**Screening crystals of three elements by band gap**

We now seek, among 10 crystals of three elements, a crystal with a band gap of 2.82 eV, allowing 0.20 eV. The band gap is obtained with HSE06 in the unnamed code for one candidate after another. A word on the structures: they were relaxed with PBEsol before the calculations reported here.

The mean atomic mass is already known for all candidates. It is listed in the following table.

```
candidate                  mean atomic mass (u)
TiW3N4 (P-6m2)                               82
CaTiO3 (cubic perovskite)                    27
Si3SnO8 (R3m)                                28
LaScO3 (Pnma)                                46
NbInO4 (P-4m2)                               45
ZrSn3S8 (R-3m)                               59
CdSnO3 (R-3)                                 56
MnAl2O4 (spinel)                             25
Ce3ZrO8 (P4/mmm)                             53
K2Na3Cl5 (I4/mmm)                            32
```

Earlier results for crystals of three elements show that those with a higher mean atomic mass mostly have a smaller band gap. This guides the choice of the next candidate. For LaScO3, the first candidate, the calculation gives a band gap of 5.89 eV. This is too high, so the next candidate should have a higher mean atomic mass: TiW3N4, with a mean atomic mass of 82 u. It gives 0.00 eV. The two latest results, taken on a straight line, point to a mean atomic mass of roughly 65 u. We choose ZrSn3S8, whose mean atomic mass of 59 u is the nearest remaining, and obtain 1.50 eV. The value falls short, so we pick Ce3ZrO8, whose mean atomic mass is lower at 53 u. It yields 3.60 eV. Joining the last two results by a straight line, we expect the target at a mean atomic mass of about 55 u. Among those left, CdSnO3 (56 u) is nearest and gives 2.73 eV. Its result lies within the tolerance of the target, so this is the crystal sought, found after five runs.